The biaxial strain in the (001) plane is sought at which BaSrZrHfO6 (F-43m) has a density of 6.726 g/cm³, within 0.020 g/cm³, using calculations with r2SCAN in VASP 6.6.1. Calculations are available only at -2, -1, 0, +1 and +2 %.

The search starts at 0 %, which gives 6.825 g/cm³. The result is too high, and because stretching a crystal usually lowers its density, the search moves to +1 %, where the value is 6.722 g/cm³.

With this value inside the tolerance, no further runs are needed. By interpolation between the runs, the setting for exactly 6.726 g/cm³ is about +0.96 %.